## How the biaxial strain in the (001) plane sets the minimum direct gap of AlBN2 (P-4m2)

Calculations with WC, run in ABINIT, are used to find the biaxial strain in the (001) plane that brings the minimum direct gap of AlBN2 (P-4m2) to 2.722 eV, allowing 0.020 eV either way. Before any of these values were calculated, the structures were relaxed using PBEsol. Any answer has to come from a short list, since runs are available at 0, +1.5, +3 and +4.5 % and nowhere in between.

The first run, at +4.5 %, gives 2.685 eV.

The search began at an extreme setting, and the result came out too low. That leaves settings on one side only. Trying +1.5 % next gives 2.872 eV.

With the target caught between the runs at +1.5 % and +4.5 %, the natural next step is +3 %, between the two, which yields 2.772 eV.

Neither +3 % nor +4.5 % will do, although the target of 2.722 eV sits between their results. These are neighbouring settings, so nothing in between is available. The best that can be offered is +4.5 %, at 2.685 eV, while a linear estimate places the ideal setting near +3.9 %.

For reference, all the runs are gathered in the table that follows, in the order they were made.

```
strain (%)  minimum direct gap (eV)
4.5                           2.685
1.5                           2.872
3                             2.772
```